**Searching among crystals that contain phosphorus for a crystal with a chosen estimated Vickers hardness**

Among 14 crystals that contain phosphorus, one with an estimated Vickers hardness of 5.3 GPa within 0.1 GPa is sought. The calculations use SevenNet-l3i5 in SevenNet 0.13.0, one candidate at a time. Each candidate's volume per atom, taken from earlier calculations, appears in the following table.

| candidate | volume per atom (Å³) |
|---|---|
| GaAlP2 (P-4m2) | 20.82 |
| Al3In5Sb5P3 (Pm) | 30.10 |
| Al2Ga2As3P (Fmm2) | 22.88 |
| Al8AsP7 (P3m1) | 21.14 |
| Al5AsP4 (R3m) | 21.28 |
| InP (wurtzite) | 26.46 |
| AlGa4SbAs2P2 (Cm) | 23.55 |
| Ga4In2As3P3 (Cm) | 24.02 |
| Al4In4SbAs3P4 (Cm) | 25.70 |
| Al2Ga3AsP4 (Imm2) | 21.28 |
| Al2GaIn5As2P6 (Cm) | 24.88 |
| Al4As3P (Pmm2) | 22.72 |
| Ga4SbP3 (Amm2) | 22.76 |
| AlGa3In2P6 (P3m1) | 22.59 |

For crystals that contain phosphorus, earlier results indicate that estimated Vickers hardness mostly falls where volume per atom is larger. The search uses this to pick candidates.

A first calculation on Ga4In2As3P3 yields 5.1 GPa. Since the result is too low, AlGa4SbAs2P2 is chosen next for its smaller volume per atom of 23.55 Å³, and it gives 5.0 GPa. Contrary to the rule of thumb, the value for AlGa4SbAs2P2 lies further off, so volume per atom does not settle everything. The search goes on from here. Since the result is too low, AlGa3In2P6 is chosen next for its smaller volume per atom of 22.59 Å³, and it gives 5.4 GPa. This crystal is the one that was looked for, and the search ends here.